At which strain along [11-20] under uniaxial stress does the mean nearest-neighbour distance of GaP (wurtzite) reach 2.3431 Å, within 0.0004 Å? We answer this with PBEsol calculations in VASP 6.6.1. The choice is limited to -1, -0.5, 0, +0.5 and +1 %. A run at a setting in between is not possible.

We start at +0.5 %. The result is 2.3511 Å. With the value too high, and knowing that stretching a crystal usually moves its atoms apart, we choose 0 %. This run gives 2.3506 Å. The step helped, but too little. A run further on, at −0.5 %, gives 2.3468 Å. Fit a straight line to the last two points. It predicts the target at about −0.99 %. So we try −1 %, which gives 2.3430 Å. The value matches 2.3431 Å within the tolerance, and no further run is needed.

The next table gives every run from this text, from first to last.

| strain (%) | mean nearest-neighbour distance (Å) |
|---|---|
| 0.5 | 2.3511 |
| 0 | 2.3506 |
| −0.5 | 2.3468 |
| −1 | 2.3430 |